For Sr2TiSnO6 (I4/m), the density depends on strain along [110] under uniaxial stress. Which value gives 5.589 g/cm³, within 0.006 g/cm³? PBE calculations in VASP 6.6.1 decide. For this search, the available settings are 0, +1, +2 and +3 %. Values in between cannot be calculated.

Run one is at 0 %. It yields 5.601 g/cm³.

We know that stretching a crystal usually lowers its density. The current value is too high. This points to +1 % as the next setting. The result is 5.572 g/cm³.

At this point the search stops. Neither 0 % nor +1 % is within the tolerance, although 5.589 g/cm³ lies between their results. The two are neighbours. Closest is 0 %, with 5.601 g/cm³. Interpolating linearly gives about +0.4 % for the target.